Here we have 9 point defects in crystals that contain arsenic, and we look for one with a change in volume per atom of 0.22 %, within 0.04 %. The change in volume per atom is calculated for one candidate at a time with PBE in GPAW.

Before we start, it helps to look at the distance to the site's neighbours of each candidate. These values come from earlier calculations:

```json
[
  {"candidate": "Na4AsBr", "crystal structure": "I4/mmm", "defect": "Te-doped, cell of 24 atoms", "mean distance to neighbours (Å)": 3.0922},
  {"candidate": "Ga2InAs3", "crystal structure": "P3m1", "defect": "Si-doped, cell of 24 atoms", "mean distance to neighbours (Å)": 2.4634},
  {"candidate": "Zr2Fe2AsI", "crystal structure": "R3m", "defect": "Ge-doped, cell of 24 atoms", "mean distance to neighbours (Å)": 2.7821},
  {"candidate": "In4SbAs3", "crystal structure": "P-43m", "defect": "Te-doped, cell of 32 atoms", "mean distance to neighbours (Å)": 2.9167},
  {"candidate": "Al3Ga5As8", "crystal structure": "P3m1", "defect": "Ge-doped, cell of 48 atoms", "mean distance to neighbours (Å)": 2.5301},
  {"candidate": "Al2InAs3", "crystal structure": "P3m1", "defect": "Mg-doped, −1% biaxial strain in the (0001) plane, cell of 24 atoms", "mean distance to neighbours (Å)": 2.5589},
  {"candidate": "Al2AsP", "crystal structure": "P3m1", "defect": "Hg-doped, cell of 36 atoms", "mean distance to neighbours (Å)": 2.6059},
  {"candidate": "GaB2As3", "crystal structure": "Imm2", "defect": "25% C", "mean distance to neighbours (Å)": 2.1181},
  {"candidate": "ZnGeAs2", "crystal structure": "I-42d", "defect": "S-doped, cell of 32 atoms", "mean distance to neighbours (Å)": 2.4851}
]
```

For point defects in crystals that contain arsenic, a larger distance to the site's neighbours mostly goes with a larger change in volume per atom, as earlier results show. That helps us decide which candidate to try.

Our first candidate, Hg-doped Al2AsP, gives 1.06 %.

Since the result is too high, the next candidate should have a smaller distance to the site's neighbours. We take Si-doped Ga2InAs3 (2.4634 Å) and get 0.26 %.

So this is the crystal we were looking for, and the search stops here after two runs.